## Searching crystals of space group P3m1 for a target elastic constant C33

Among 12 crystals of space group P3m1, we want the one whose elastic constant C33 lies within 20 GPa of 304 GPa. We calculate the elastic constant C33 for one candidate at a time with PET-MAD-S 1.6, using UPET 0.3.1. Previous calculations provide the volume per atom for every candidate:

```
candidate,volume per atom (Å³)
CdPdPtSb,20.34
YAl2InN4,13.53
Zn2BeSeS2,18.85
Zn5CdTe5S,28.01
CsRbHfF6,18.28
Al3Ga3Sb5P,27.61
Zn2BeS3,17.86
AlInBN3,10.58
VW3CN3,9.89
Cd3Hg5S8,25.86
Mg4TeSe2S,27.09
Ga2InSbP2,24.59
```

For crystals of space group P3m1, previous results indicate that the elastic constant C33 mostly falls as the volume per atom rises: a larger volume per atom tends to mean a lower elastic constant C33. The choice of candidate follows this trend.

Starting with VW3CN3, we obtain 681 GPa. To bring the value down toward the target, we try a larger volume per atom. Ga2InSbP2, at 24.59 Å³, gives 132 GPa. A straight line through the last two results suggests a volume per atom near 19.98 Å³. CdPdPtSb, at 20.34 Å³, is the nearest remaining candidate and yields 173 GPa. To bring the value up toward the target, we try a smaller volume per atom. CsRbHfF6, at 18.28 Å³, gives 38 GPa. The result for CsRbHfF6 moved away from the target, against the rule of thumb, so volume per atom is not all that counts. The search continues. Since the value is too low, the next choice is AlInBN3, whose volume per atom of 10.58 Å³ is smaller. It yields 499 GPa. According to a straight line through the two most recent results, the target corresponds to a volume per atom of about 13.84 Å³. The candidate closest to this value is YAl2InN4, with 13.53 Å³, and it produces 303 GPa. That meets the requirement, and this crystal is the one the search was after. The search took six runs.